Using ABINIT with AM05, a series of runs for BeO (zinc blende) was made to locate the biaxial strain in the (110) plane that gives a minimum direct gap of 7.679 eV to within 0.030 eV. The geometries used here come from an earlier relaxation with r2SCAN. Only the settings -1, 0, +1 and +2 % were accessible in the calculations.

A value of 7.557 eV is obtained in the first run, at 0 %. Because the value is too low and one point alone gives no direction, the next run is placed at −1 %. It yields 7.686 eV.

With this value inside the tolerance, the search is complete. By interpolation, the setting that gives exactly 7.679 eV is close to −0.95 %.